## Pressure required for a given volume per atom in In4As2PN (P-42m)

Task: find the pressure at which In4As2PN (P-42m) has a volume per atom of 23.34 Å³ (tolerance 0.03 Å³). Calculations are run with PET-MAD-S 1.6 in UPET 0.3.1. Only the settings 0, 0.5, 1 and 2 GPa are available for calculation.

A first run at 0.5 GPa gives 23.81 Å³. Because pressure lowers the volume per atom, and the value obtained so far is too high, the search was moved to 1 GPa. This run gave 23.65 Å³. The linear estimate is about 1.97 GPa. Nearest setting: 2 GPa. Result: 23.36 Å³. This meets the target of 23.34 Å³ within the tolerance. No further runs were made.